Among 11 crystals of two elements, we look for one with a band gap of 4.881 eV within 0.300 eV, calculating the band gap with r2SCAN+D3(BJ) in GPAW 26.7.0 for one candidate at a time. The calculations start from crystal structures relaxed with LDA.

The mean atomic mass of each candidate is already known and appears in the following table.

| candidate | structure | mean atomic mass (u) |
|---|---|---|
| BaSi6 | Cmcm | 43.69 |
| LaSi6 | Cmcm | 43.92 |
| Ge9Sn | Cm | 77.24 |
| K2Te | antifluorite | 68.60 |
| SiO2 | P3_121 | 20.03 |
| Ga2O3 | R-3c | 37.49 |
| AlN | wurtzite | 20.49 |
| Li3N | P6_3/mmc | 8.71 |
| In2O3 | R-3c | 55.53 |
| Al2O3 | R-3c | 20.39 |
| SiGe9 | Cm | 68.18 |

Earlier results establish a rule that holds for crystals of two elements: as the mean atomic mass rises, the band gap mostly falls. This rule steers the search.

1. The first candidate is K2Te, and its band gap comes out as 2.848 eV.
2. Since the result is too low, the next candidate has a lower mean atomic mass. We choose In2O3 (55.53 u) and obtain 1.970 eV.
3. Contrary to the rule of thumb, In2O3 takes the result further from the target, which shows that the mean atomic mass is not all that counts. We continue with Ga2O3, whose mean atomic mass is lower at 37.49 u, because the last result is too low. This yields 3.740 eV.
4. A linear estimate from the last two results places the target near a mean atomic mass of 25.86 u. The nearest remaining candidate is AlN (20.49 u), which yields 5.079 eV.

This crystal is the one the search looks for, so it ends here.